What strain along [001] under uniaxial stress brings the volume per atom of NbP (I4_1md) to 15.87 Å³, within 0.02 Å³? This was settled by calculations with PBE, using VASP. Runs can only be carried out at the following settings: -1.5, 0, +1.5 and +3 %.

First, a run at 0 % was made, giving 15.97 Å³.

Because the result so far was too high and stretching a crystal usually gives it more volume, -1.5 % was chosen next. It gave 15.87 Å³.

This lies within the tolerance, and the search was stopped after two runs.